At what biaxial strain in the (001) plane is the volume per atom of Ga4BiSb3 (P-43m) equal to 29.886 Å³, within 0.030 Å³? We settle this with PET-OMAD-S calculations in UPET. Calculations can be done at 0, +0.8, +1.6 and +2.4 % and at no other settings.

Our first calculation is at 0 %, and it gives 29.255 Å³. We are too low at the moment. Recall that stretching a crystal usually gives it more volume. Following that, we try +0.8 % next, which gives 29.465 Å³. Drawing a straight line through the last two results, we expect the target at about +2.40 %. At +2.4 %, the nearest setting we can use, the result is 29.880 Å³. That is within the tolerance, so the search ends here after three runs.